**Screening films that contain magnesium by ionisation energy**

Which of 13 films that contain magnesium has an ionisation energy of 5.838 eV, to within 0.100 eV? The ionisation energy is calculated with PBE in VASP, one candidate at a time.

The band gap of every candidate is already known from earlier calculations. The values are these.

```
candidate        crystal structure                     film  band gap (eV)
MgZnO2(001)               I4_1/amd                    4.3 Å          1.181
MgHf2O5(010)                  Cmcm                   10.4 Å          3.555
MgCdSe2(10-10)              P6_3mc                    3.7 Å          2.200
MgCd4TeS4(100)               I-4m2                    6.4 Å          1.079
Mg3SeO2(11-20)               P-3m1                    5.0 Å          0.183
MgZn2O3(11-20)                P3m1                    9.8 Å          1.579
Mg3Zn2O5(0001)                   –  11 Å, Zn at the surface          2.010
CaMgGe(110)           half-Heusler                   14.4 Å          0.660
Mg2CdHgTe4(010)                 Cm                    4.7 Å          2.069
Mg2Sn(111)            antifluorite                    7.9 Å          0.436
Mg3Br4F2(100)               I4/mmm                    3.9 Å          2.425
MgHg2Te2Se(100)              I-4m2                    6.9 Å          0.815
MgZn2CdO4(110)                Amm2                    7.7 Å          0.636
```

In earlier results for films that contain magnesium, the ionisation energy was mostly higher where the band gap was larger. This rule, limited to films that contain magnesium, informs the selection.

1. Starting with Mg2Sn(111), the result is 3.543 eV.
2. Since the value is too low, MgCdSe2(10-10) is chosen for its larger band gap of 2.200 eV. Its result is 5.845 eV.

This is the crystal in question, and the search ends.